We now use the unnamed code and PBEsol to find out at what thickness of a film with (100) faces the electron affinity of PbClF (P4/nmm) comes to 3.313 eV, allowing a tolerance of 0.020 eV. Each calculation has to use one of the settings listed here: 4.1, 6.1, 8.1 and 10.2 Å.

A first run at 6.1 Å returns 2.974 eV. This is below the target. To see which way to move, we need a second run, so we try 10.2 Å and get 2.931 eV. That step took us away from the target, so the next run is at 4.1 Å, on the other side. This gives 3.303 eV. This is near enough to 3.313 eV, so we stop after three runs.